This search sought the strain along [11-20] under uniaxial stress giving ZrSe2 (CdI2 type) a maximum zone-centre phonon frequency without LO shift of 254.82 cm⁻¹, within 0.50 cm⁻¹. All runs used PBE+D3(BJ) with VASP 6.6.1. Runs were possible only at -4.5, -3, -1.5 and 0 %.

At -4.5 %, the first run gave 257.49 cm⁻¹. Since the opening run sat at the edge of the available settings and came out too high, only one direction was left to search. -1.5 % followed and returned 252.40 cm⁻¹. A straight line through the two latest runs gave about -2.9 % for the target, so the next run was at -3 %, the closest available. It gave 254.80 cm⁻¹. That met the target of 254.82 cm⁻¹ within the tolerance, which closed the search.